Searching crystals of four elements for a given formation energy

Which of 15 crystals of four elements has a formation energy of -0.50 eV/atom, within 0.10 eV/atom? The formation energy is calculated with PBE in GPAW, one candidate at a time. Values of mean nearest-neighbour distance, known from earlier calculations, are as follows for each candidate.

| candidate | structure | mean nearest-neighbour distance (Å) |
|---|---|---|
| ZrSiSnC | Pmm2 | 2.1906 |
| BaZrAg2Te4 | Cmm2 | 2.8423 |
| ZrHfTi2O8 | P2 | 1.9648 |
| AlGaBiAs | Pmm2 | 2.5927 |
| ZrTiGe2O6 | Amm2 | 1.9379 |
| ZrHfVN3 | P-3m1 | 2.2011 |
| YAl3PN3 | Cm | 1.9916 |
| ScCr2CuS4 | P4/mmm | 2.3398 |
| AlInCu2O4 | P-31m | 1.9262 |
| Hg2Pb2Se3S | Pm | 2.7342 |
| AlGa4Sb3As2 | Imm2 | 2.5612 |
| BaCaAl7Ga | P2 | 2.8079 |
| Sc2AlBN4 | P4/mmm | 1.9736 |
| MgPb2SeS2 | Imm2 | 2.7788 |
| MnNiGeSn | F-43m | 2.7960 |

Among crystals of four elements, earlier results show a common trend: the larger the mean nearest-neighbour distance, the higher the formation energy, in most cases. This trend directs the search. The search begins with MnNiGeSn, and the result is 0.30 eV/atom. This is too high, so a crystal with a smaller mean nearest-neighbour distance is taken next: AlGa4Sb3As2, with 2.5612 Å. It gives -0.24 eV/atom. Linear estimate from the last two results: the target should lie at a mean nearest-neighbour distance near 2.4481 Å. The closest remaining candidate is ScCr2CuS4, with 2.3398 Å. Its result is -0.64 eV/atom. In all, three runs were made, with -0.50 eV/atom as the aim. The results and the guiding rule narrow the mean nearest-neighbour distance of the wanted crystal to the range from 2.3398 Å to 2.5612 Å. No candidate still untried lies in this range, so the search closes without a match. The best result was ScCr2CuS4's, at -0.64 eV/atom.